Here the goal is a density of 5.66 g/cm³ for In4Sb3N (P-43m), within 0.08 g/cm³, and the setting to vary is share of In replaced by Al. All runs use r2SCAN in VASP. Runs were only possible at 0, 25, 50, 75 and 100 %, so the answer is limited to those points.

First try: 50 %, which gives 5.29 g/cm³. Since the value is too low and a single point gives no direction, I tried 75 % next, which gives 4.86 g/cm³.

From a linear estimate through the last two runs, the target should be near 28 %. The closest available setting, 25 %, gives 5.66 g/cm³. With that, the target is met within tolerance and no further runs are needed.